## Target Fermi velocity of CoMo2 (fluorite): search over the pressure

This search seeks the pressure for which the Fermi velocity of CoMo2 (fluorite) equals 3.27 ×10⁵ m/s within 0.01 ×10⁵ m/s. All runs are PBE calculations in GPAW 26.7.0. Only the settings 0, 2.5, 5 and 10 GPa are available for calculation.

At 0 GPa, the first run yields 3.16 ×10⁵ m/s. A value that is too low at the end of the range leaves only one direction open. This was the case for the first run. The next run used 2.5 GPa. The calculation gave 3.21 ×10⁵ m/s. A linear estimate from the last two runs places the target near 5.5 GPa. The run at 5 GPa, the nearest available setting, gives 3.27 ×10⁵ m/s. The target is met within the tolerance. The search ends with this run.